# Finding the pressure that gives BN (zinc blende) a target minimum direct gap

Calculations with G0W0@PBE in ABINIT 10.8.3 are used to find out at which pressure the minimum direct gap of BN (zinc blende) equals 11.101 eV, to within 0.010 eV. The crystal structures used here were relaxed beforehand with PBEsol. The set of settings for which runs can be carried out is fixed to 0, 5, 10 and 20 GPa.

Starting at 0 GPa, the calculation returns 10.947 eV. Because the first run was made at an extreme setting and came out too low, every remaining choice lies on one side of it. The workflow therefore moves to 5 GPa, and this run returns 11.026 eV. A straight line through the last two runs reaches the target at about 9.7 GPa. The nearest available setting is 10 GPa, which gives 11.100 eV. This value matches 11.101 eV within the tolerance, which ends the search.